# Finding the biaxial strain in the (001) plane that gives ZnS (zinc blende) its target density

Goal: find the biaxial strain in the (001) plane at which the density of ZnS (zinc blende) reaches 4.083 g/cm³, within 0.008 g/cm³. We run PET-OMat-S+D3(BJ) calculations in UPET. The only settings we can calculate are -2.4, -1.2, 0, +1.2 and +2.4 %.

The run at 0 % gives 4.157 g/cm³. So far the value is too high, and stretching a crystal usually lowers its density. This points to +2.4 % as the next setting. It gives 4.087 g/cm³. The value is close enough to 4.083 g/cm³, so the search closes after two runs.